**Finding the biaxial strain in the (0001) plane at which BaSr2Ti3O9 (P-3m1) reaches a target band gap**

Here the biaxial strain in the (0001) plane is varied until the band gap of BaSr2Ti3O9 (P-3m1) comes to 1.592 eV, allowing 0.010 eV either way. Each run is a PBEsol calculation in VASP 6.6.1. Of all the settings one might want, only 0, +0.8, +1.6 and +2.4 % can actually be computed.

At +0.8 % the result is 1.732 eV. That is too high, and from one run alone it is not clear which way to go, so a second run is made at +1.6 %. It gives 1.666 eV. From a straight line through the two most recent results, the target should be at about +2.50 %. The run at +2.4 %, as close as possible to that, gives 1.597 eV. This result is close enough to 1.592 eV, and the search ends after three runs.

To keep track, this table collects each run mentioned above in chronological order.

| strain (%) | band gap (eV) |
|---|---|
| 0.8 | 1.732 |
| 1.6 | 1.666 |
| 2.4 | 1.597 |